At which biaxial strain in the (001) plane does the mean nearest-neighbour distance of Bi2S3 (Pnma) reach 2.6922 Å, give or take 0.0005 Å? Calculations with PBE+D3(BJ) in Quantum ESPRESSO can answer that. Runs are possible at -2.4, -1.2, 0, +1.2 and +2.4 %, and at no other settings.

The first run, at 0 %, gives 2.6902 Å.
The value so far is too low. Since stretching a crystal usually moves its atoms apart, the next setting to try is +1.2 %, which gives 2.6920 Å.
That is within the tolerance, so the search ends here after two runs.